Electron affinity of MoTe2 (single layer) as a function of biaxial strain in its plane

Target: an electron affinity of 3.7 eV for MoTe2 (single layer), within 0.1 eV. Setting: biaxial strain in its plane. Method: HSE06@PBE in GPAW. The geometries come from an earlier relaxation with PBEsol. For this, the options are 0, +1.2, +2.4 and +3.6 %, with nothing outside that list.

We start at 0 %, which gives 3.3 eV. Run one used an extreme setting, and its value was too low. That leaves settings on one side only, and +1.2 % comes next, giving 3.4 eV. Still not far enough, although the direction was right. At +3.6 %, the result is 3.7 eV. That falls within tolerance, which finishes the search in three runs.

Here are all the runs from above, in the order they were carried out.

| strain (%) | electron affinity (eV) |
|---|---|
| 0 | 3.3 |
| 1.2 | 3.4 |
| 3.6 | 3.7 |